There are 13 crystals that contain scandium to choose from, and the goal is a formation energy of -0.58 eV/atom within 0.09 eV/atom. Candidates are calculated in turn with SevenNet-l3i5 in SevenNet 0.13.0.

The table lists the volume per atom for each candidate, as obtained in earlier calculations.

| candidate | volume per atom (Å³) |
|---|---|
| Sc3GaN4 (R-3m) | 11.09 |
| Sc3AlGa4O12 (R3) | 10.57 |
| La2ScS3 (Immm) | 22.74 |
| Y2Sc2AlN5 (R3m) | 12.22 |
| LiScRu2O6 (I-42m) | 11.08 |
| Sc3GaN4 (P-6m2) | 13.03 |
| Sc2ZrPbO6 (I-42m) | 12.87 |
| ScGaO3 (R32) | 11.02 |
| ScGa2InO6 (Cm) | 12.44 |
| ScV2BrN2 (P-6m2) | 13.85 |
| ScAlO3 (cubic perovskite) | 9.71 |
| ScZn2InO5 (P6_3/mmc) | 13.01 |
| MgScInC (P-6m2) | 18.90 |

For crystals that contain scandium, earlier results link a larger volume per atom to a higher formation energy in most cases. This is used to pick the next candidate. First up is ScGa2InO6. Its formation energy comes out at -2.11 eV/atom. That is too low, so the next pick has a larger volume per atom: MgScInC, with 18.90 Å³. It gives -0.17 eV/atom. That is too high, so the next pick has a smaller volume per atom: ScV2BrN2, with 13.85 Å³. It gives -0.87 eV/atom. No hit this time. The computed values point to a volume per atom between 13.85 Å³ and 18.90 Å³ for the crystal we are after, and no remaining candidate sits in that range. ScV2BrN2 came closest with -0.87 eV/atom.